For Al2Ga5SbAs6 (R3m), the pressure is varied until the lattice parameter c reaches 67.9593 Å, within 0.1000 Å. Each value comes from PBEsol in VASP. Runs are only possible at the settings 0, 2, 4, 6 and 8 GPa.

A first run at 8 GPa yields 67.4869 Å.

The current result is too low, and pressure usually shortens the lattice parameters. The search therefore moves to 6 GPa and obtains 67.9348 Å. The result lies within the tolerance, and the search ends after two runs.